**Search among crystals of space group I4/mmm for a prescribed density**

From a set of 17 crystals of space group I4/mmm, a crystal with a density of 4.751 g/cm³, within 0.400 g/cm³, is to be found by successive CHGNet 0.3.0 calculations with the chgnet package. For every candidate, the mean atomic mass is already available and is listed below.

| candidate | mean atomic mass (u) |
|---|---|
| Sc3Al2N5 | 26 |
| LaNi2Ge2 | 80 |
| BaAl4 | 49 |
| Sc2SeO2 | 40 |
| ScNi2Si2 | 44 |
| Co2Ir | 103 |
| LaPt2Si2 | 117 |
| BaRu2As2 | 98 |
| FeNi2 | 58 |
| La2MgO4 | 52 |
| NbPd3 | 103 |
| LaAl4 | 49 |
| Cr2Al | 44 |
| YNi2B2C | 40 |
| Sr2ZrO4 | 47 |
| Au | 197 |
| SrC2 | 37 |

Among crystals of space group I4/mmm, a higher density has mostly been found together with a higher mean atomic mass in earlier work. The selection is guided accordingly.

Calculation of the first candidate, Cr2Al, gives 5.759 g/cm³.

The result lies above the target, and the next candidate is therefore SrC2, whose mean atomic mass is lower at 37 u. A value of 3.210 g/cm³ is obtained.

Since this result is too low, a crystal with a higher mean atomic mass is selected next: Sc2SeO2, with 40 u, which gives 4.505 g/cm³.

The target of 4.751 g/cm³ is thus met by this crystal, and no further candidates were examined.